A search was made for the biaxial strain in the (111) plane at which the volume per atom of Hf2SiN4 (spinel) equals 11.683 Å³ to within 0.020 Å³, using PBEsol as implemented in VASP 6.6.1. Only the settings 0, +1, +2 and +3 % can be examined, as the runs are restricted to these values.

At +1 %, the initial run yields 11.531 Å³. Because stretching a crystal usually gives it more volume, a result that is too low points to the side of the range where +3 % lies, and the run at that setting gave 11.832 Å³.

According to a linear estimate from the last two runs, the target lies near +2.0 %. At +2 %, the nearest setting available, the calculation yields 11.678 Å³. This lies within the tolerance, and the search ended there.